For SiC (R3m), we look for the biaxial strain in the (0001) plane that gives a density of 3.09 g/cm³ within 0.01 g/cm³, using MACE-MPA-0 calculations in MACE. The setup permits runs at 0, +1, +2 and +3 %. No intermediate or further settings enter the calculation.

The first run, at 0 %, gives 3.15 g/cm³. So far the value is too high. We know that stretching a crystal usually lowers its density. The next run therefore uses +1 % and returns 3.10 g/cm³. The result meets the target of 3.09 g/cm³ within the tolerance, so the search stops here.